**Finding a crystal with a target electron affinity among films that contain zirconium**

We screen 11 films that contain zirconium for an electron affinity of 1.869 eV, allowing 0.100 eV, with sequential PBE calculations in CP2K. Before computing these values, we optimize the structures with PBEsol. Earlier calculations give the following values of band gap for the candidates.

| candidate | crystal structure | film | band gap (eV) |
|---|---|---|---|
| CaSc2ZrO6(010) | P2_1/c | 5.1 Å | 3.447 |
| Li2ZrN2(10-11) | P-3m1 | 5.0 Å | 1.743 |
| Cs2ZrI6(111) | Fm-3m | 6.7 Å | 1.950 |
| ZrHfO4(110) | I4_1/a | 7.1 Å | 3.620 |
| Zr5Ti5S2O18(100) | – | 10 Å, S at the surface | 2.342 |
| MgZr2O5(001) | Cmcm | 5.2 Å | 3.567 |
| ZrSiC2(10-10) | P6_3mc | 8.5 Å | 0.208 |
| Zr2SO3(100) | – | 10 Å, S at the surface | 1.370 |
| ZrO2(110) | I4_1/amd | 4.2 Å | 2.758 |
| ZrTiO4(100) | I-4m2 | 5.8 Å | 2.588 |
| ZrHfSe4(100) | I-4m2 | 7.9 Å | 0.382 |

The choice of candidates follows a trend seen in earlier results for films that contain zirconium. In these, a larger band gap usually comes with a smaller electron affinity.

We start with ZrO2(110) and obtain an electron affinity of 2.574 eV. The value exceeds the target. We therefore choose MgZr2O5(001), whose band gap is larger at 3.567 eV, and obtain 1.904 eV. This makes it the crystal sought, and the search stops here.